**Screening crystals that contain nitrogen by mean nearest-neighbour distance**

Which of 11 crystals that contain nitrogen gives a mean nearest-neighbour distance of 2.2634 Å? We accept results within 0.0060 Å. Calculations use PBE in Quantum ESPRESSO 7.5, one candidate at a time. Known values of mean atomic mass for the candidates:

<table>
<tr><th>candidate</th><th>structure</th><th>mean atomic mass (u)</th></tr>
<tr><td>B2PN</td><td>R3m</td><td>16.65</td></tr>
<tr><td>Ba3PN</td><td>Pm-3m</td><td>91.39</td></tr>
<tr><td>Ti6CN5</td><td>P-3m1</td><td>30.77</td></tr>
<tr><td>ScInN2</td><td>Cm</td><td>46.95</td></tr>
<tr><td>ZrHf5N6</td><td>C2/m</td><td>88.98</td></tr>
<tr><td>Hf2Ti2CN</td><td>Cmmm</td><td>79.79</td></tr>
<tr><td>Sc4AlN5</td><td>R-3m</td><td>27.68</td></tr>
<tr><td>Zr2SN2</td><td>P-3m1</td><td>48.50</td></tr>
<tr><td>TaNbCN</td><td>P4/mmm</td><td>74.97</td></tr>
<tr><td>ZrHfN2</td><td>P3m1</td><td>74.43</td></tr>
<tr><td>TaNbN2</td><td>P4/mmm</td><td>75.47</td></tr>
</table>

We pick candidates using earlier results for crystals that contain nitrogen. In that group, mean atomic masses and mean nearest-neighbour distances mostly rise together. The search begins with Hf2Ti2CN, which gives 2.1612 Å. The value falls short. ZrHf5N6 has a higher mean atomic mass, namely 88.98 u. We calculate it and get 2.2610 Å. The result is close enough to the target. So this crystal is the one we wanted.